Our target is an effective electron mass of 0.202 mₑ, with a tolerance of 0.040 mₑ, somewhere among 9 crystals that contain boron. We calculate the candidates one by one with mBJ in VASP. The crystal structures were relaxed beforehand with r2SCAN, a different method from the one used for these values. The following table gives the minimum direct gap for each candidate, as obtained in earlier calculations.

| candidate | structure | minimum direct gap (eV) |
|---|---|---|
| Cu2B2SeS3 | C2 | 2.15 |
| Al2GaB3N6 | P3m1 | 4.60 |
| ScAl3B4N8 | Pm | 3.55 |
| Ba2HgB2O6 | R-3m | 3.35 |
| In2BN3 | P6_3mc | 1.27 |
| InBO3 | R-3c | 5.39 |
| LiPbBO4 | I-4 | 3.13 |
| Y2In3BN6 | Cm | 1.73 |
| YScB4N6 | Cm | 3.03 |

In earlier results for crystals that contain boron, the effective electron mass has mostly been larger where the minimum direct gap is larger, so the minimum direct gap serves as a guide for picking candidates.

1. We start with ScAl3B4N8, which gives 1.467 mₑ.
2. The result is above the target. We move to a crystal with a smaller minimum direct gap, In2BN3 at 1.27 eV, and obtain 0.177 mₑ.

The result for In2BN3, 0.177 mₑ, lies within the tolerance, so we stop here. It took two runs to reach 0.202 mₑ.